Which of 12 crystals of space group R-3m has an elastic constant C11 of 203.69 GPa, within 10.00 GPa? We calculate the elastic constant C11 with SevenNet-l3i5 in SevenNet, one candidate at a time.

Before we start, it helps to look at the mean nearest-neighbour distance of each candidate, which is known from earlier calculations.

| candidate | mean nearest-neighbour distance (Å) |
|---|---|
| CsBiF4 | 2.45 |
| Zn2AuPtGe2 | 2.61 |
| HfNbO4 | 2.18 |
| Ti4Cr2AlSn | 2.65 |
| Ta4CrC5 | 2.20 |
| Cs4NbAlBr12 | 2.80 |
| In2Cu3Rh3 | 2.67 |
| Mn2Ni4AuSi | 2.41 |
| Nb8C5 | 2.20 |
| CoNiW2Si2 | 2.39 |
| HgPbS2 | 2.86 |
| Sc2GeTe2Se2 | 2.68 |

When we look at earlier results for crystals of space group R-3m, a larger mean nearest-neighbour distance tends to go with a lower elastic constant C11. That gives us a sensible way to choose. To begin, we take Zn2AuPtGe2, which gives 69.41 GPa. The result is below the target. Following the rule of thumb, we move to a smaller mean nearest-neighbour distance and choose CoNiW2Si2 (2.39 Å), which gives 197.41 GPa. After two runs, we have our answer: CoNiW2Si2, with 197.41 GPa, meets the target of 203.69 GPa.